Which of 11 crystals of three elements has a degree of spin polarisation near the Fermi level of 63 %, to within 3 %? The degree of spin polarisation near the Fermi level is calculated with PW91 in SIESTA 5.4.2, one candidate at a time.

From earlier calculations, the mean nearest-neighbour distance of each candidate is already known, as listed below.

| candidate | mean nearest-neighbour distance (Å) |
|---|---|
| MgCuO2 (R-3m) | 2.1301 |
| TaCrN2 (Imm2) | 2.1235 |
| MnNiSb (half-Heusler) | 2.5680 |
| Co2NiPt (P3m1) | 2.4910 |
| Co2NiIr (Pmmm) | 2.4949 |
| CrTlS2 (R3m) | 2.5952 |
| Ba2CuS3 (P-6) | 2.5112 |
| TaVO4 (Cmmm) | 1.9984 |
| La2MnGa6 (Fm-3m) | 2.7123 |
| InFeO3 (P6_3/mmc) | 2.0346 |
| Al5CoW2 (P4/mmm) | 2.6709 |

In earlier results for crystals of three elements, those with a larger mean nearest-neighbour distance have mostly had a lower degree of spin polarisation near the Fermi level, so we choose candidates with this in mind.

For the first candidate, TaVO4, we obtain a degree of spin polarisation near the Fermi level of 97 %.

Too high, so a larger mean nearest-neighbour distance is wanted. We take MgCuO2 (2.1301 Å), which yields 100 %.

The result for MgCuO2 moved away from the target, against the rule of thumb, so the mean nearest-neighbour distance is not all that counts. The search goes on. To bring the value down, we move to Co2NiPt, whose mean nearest-neighbour distance of 2.4910 Å is larger. Its result is 62 %.

So this is the crystal we were seeking, and no further candidates need be examined.